### Finding the biaxial strain in its plane that gives MoS2 (single layer) a chosen minimum direct gap

For MoS2 (single layer), a minimum direct gap of 1.63 eV is targeted, with a tolerance of 0.01 eV. The biaxial strain in its plane is varied, and each setting is calculated with PBEsol in ABINIT. The available runs cover the settings 0, +0.5, +1 and +1.5 %. No other setting can be run.

The initial setting is 0 %. It gives 1.80 eV. The first run was made at an extreme setting. Its result was too high. This left only the settings on one side as candidates. The next choice was +0.5 %, which gave 1.74 eV.

A linear estimate puts the target at roughly +1.42 %. The nearest setting, +1.5 %, gives 1.63 eV. This value is within the tolerance. The search ends after three runs.